I looked for the strain along [100] under uniaxial stress that brings the minimum direct gap of Ga4InP5 (Imm2) to 0.92 eV, within 0.01 eV, using PBE in CP2K 2026.2 and trying one setting after another. Bear in mind that the calculations can be set up at 0, +1.5, +3 and +4.5 % and at no other settings.

The first run, at 0 %, gave 1.14 eV. Since the starting run sat at the extreme end of the range and its result was already too high, the search could only move the other way. I tried +3 % next and got 1.02 eV. A straight line through the last two runs reaches the target at about +5.5 %, and the nearest setting available is +4.5 %, which gave 0.92 eV. Since this lies within the tolerance, the search was complete after three runs.